Among 17 crystals that contain indium, which one has a bulk modulus of 176 GPa? The tolerance is 6 GPa. Candidates are calculated one after another with PET-OMAD-S+D3(BJ) in UPET.

Earlier calculations give the mean nearest-neighbour distance for every candidate. The following table lists them.

| candidate | structure | mean nearest-neighbour distance (Å) |
|---|---|---|
| Al2GaInSb4 | P1 | 2.6425 |
| InCd2AgSe4 | I-42m | 2.5843 |
| InP | wurtzite | 2.5196 |
| YSc4InN6 | Cm | 2.1931 |
| In7Sb2As5 | R3m | 2.6399 |
| AlIn4Sb3As2 | R3m | 2.6617 |
| Al2Ga5InS8 | P3m1 | 2.3369 |
| Ga2In2SbAsP2 | Cm | 2.4459 |
| InN | wurtzite | 2.1446 |
| AlGaInN3 | P2_1 | 1.9338 |
| ScInN2 | R-3m | 2.2421 |
| InAs | zinc blende | 2.6107 |
| AlIn2As3 | C222_1 | 2.4946 |
| YAl2In2N5 | Cm | 1.9700 |
| AlGaInSb3 | Cm | 2.6468 |
| ScAl3In4N8 | Pm | 1.9752 |
| Al2In3As5 | Imm2 | 2.4863 |

Earlier results indicate a rule for crystals that contain indium. Those with a larger mean nearest-neighbour distance mostly show a lower bulk modulus. The search relies on this rule.

The search begins with AlGaInSb3, which gives a bulk modulus of 52 GPa.

The value is below the target. The next candidate needs a smaller mean nearest-neighbour distance. InN has 2.1446 Å and gives 139 GPa.

This is too low. A crystal with a smaller mean nearest-neighbour distance is next: ScAl3In4N8, with 1.9752 Å. It gives 160 GPa.

The result falls short of the target. So we choose AlGaInN3, whose mean nearest-neighbour distance is smaller at 1.9338 Å. Its result is 175 GPa.

This is the crystal that was looked for. No further candidates need to be checked.